This section looks for a maximum zone-centre phonon frequency without LO shift of 485 cm⁻¹, to within 20 cm⁻¹, among 11 crystals of three elements. The maximum zone-centre phonon frequency without LO shift of each candidate is computed separately with PBE in SIESTA.

Earlier calculations give the bulk modulus for every candidate, as shown in the following table.

```
candidate,structure,bulk modulus (GPa)
Rb5ICl4,P4/mmm,13.15
InAgO2,R-3m,107.21
Tl3Br2Cl,P-6m2,17.06
YAlAu,half-Heusler,79.67
Al3SbAs2,P3m1,60.45
Mg4GeSn,P4/mmm,45.76
ZrAl2Cu,P4/nmm,101.93
ZnAlCo,half-Heusler,114.66
Al4Sb3As,P3m1,52.46
GaTlF4,I-4m2,19.01
CdCuO2,P4/mmm,135.83
```

The choice is guided by earlier results for crystals of three elements, in which a higher bulk modulus mostly coincides with a higher maximum zone-centre phonon frequency without LO shift.

A first calculation for Tl3Br2Cl gives 134 cm⁻¹.

The value is too low, so we turn to CdCuO2, whose bulk modulus is higher at 135.83 GPa. Its result is 571 cm⁻¹.

A linear estimate from the last two results places the target near a bulk modulus of 112.46 GPa. The closest remaining candidate is ZnAlCo, at 114.66 GPa, with 291 cm⁻¹.

After three runs, the search was closed without finding the sought crystal. The results indicate that a match requires bulk modulus from 114.66 GPa to 135.83 GPa. None of the candidates not yet computed lies within these bounds. The best result was 571 cm⁻¹, obtained for CdCuO2.